### HfAsI (P3m1): matching a target strain normal to the plane by adjusting the biaxial strain in the (0001) plane

For HfAsI (P3m1), we look for the biaxial strain in the (0001) plane at which the strain normal to the plane comes to −0.4 % within 0.1 %. All runs use PBE+D3(BJ) and are done in VASP. Runs can be done at -2, -1, +1 and +2 %, but not at any setting in between or beyond.

Our starting point is −2 %, which gives 0.7 %. Physics helps here: a crystal that is stretched in a plane usually gets thinner across it. As the current value is too high, we move to −1 %. The result is 0.4 %. From a straight line through the two latest results, the target should be reached at about +1.7 %. Running at +2 %, the nearest option, gives −0.8 %. A straight line through the last two runs reaches the target at about +1.0 %. The nearest available setting is +1 %, which gives −0.4 %. This lies within the tolerance, and we stop here after four runs.